The share of Cl replaced by Br at which the mean nearest-neighbour distance of NaCl (rock salt) reaches 3.01 Å, within 0.01 Å, was determined by calculations with PBE in VASP. Calculations are restricted to the settings 0, 25, 50, 75 and 100 %, and no others can be run.

The search was started at 0 %, where 2.84 Å was obtained. Since the first run already used an extreme setting and its value came out too low, the search could only continue in one direction. The next run was made at 25 %, which gave 2.89 Å. A linear estimate from the last two runs puts the target at about 85 %, so the nearest setting available, 75 %, was used next. It gave 2.97 Å. A straight line through the last two runs reaches the target at about 100 %. The nearest available setting, 100 %, was run next and gave 3.01 Å. This agrees with the target of 3.01 Å within the tolerance. In total, four runs were made.